This entry records the search for a crystal, among 13 sheets that contain tungsten, with a minimum direct gap of 1.576 eV, within 0.030 eV. The minimum direct gap is calculated with r2SCAN+rVV10 in VASP, one candidate at a time.

For each candidate, the mean nearest-neighbour distance is available from earlier work and appears in the table below.

| candidate | form | mean nearest-neighbour distance (Å) |
|---|---|---|
| WMoSe4 | 2 layers | 2.530 |
| W2TeS3 | 2 layers | 2.453 |
| WMoTe3Se | 2 layers | 2.628 |
| WSe2 | 3 layers | 2.529 |
| WMoO6 | single layer | 1.776 |
| WTeS | single layer | 2.525 |
| WTe2 | 4 layers | 2.726 |
| WMoSe2S2 | 2 layers | 2.447 |
| W2Te3S | 2 layers | 2.563 |
| WMoSeS3 | single layer | 2.421 |
| WSeS | single layer | 2.453 |
| WMo3O12 | single layer | 1.794 |
| WS2 | parallel, S over a hollow | 2.408 |

For sheets that contain tungsten, previous results show a tendency for the minimum direct gap to be smaller where the mean nearest-neighbour distance is larger. This is used to guide the search.

1. WS2 is taken as the starting candidate, and its minimum direct gap is found to be 1.913 eV.
2. Too high, so WMoTe3Se is tried next, with a larger mean nearest-neighbour distance of 2.628 Å. Its result is 1.229 eV.
3. A linear estimate from the two most recent results places the target near a mean nearest-neighbour distance of 2.516 Å. The closest remaining candidate is WTeS (2.525 Å), which yields 1.679 eV.
4. From the last two results, a linear estimate suggests a mean nearest-neighbour distance of about 2.549 Å. The nearest candidate still available is W2Te3S, with a mean nearest-neighbour distance of 2.563 Å. It returns 1.141 eV.
5. This lies below the target. With its smaller mean nearest-neighbour distance of 2.529 Å, WSe2 is calculated next and gives 1.595 eV.

The deviation from the target is within the tolerance, which identifies this crystal as the one sought.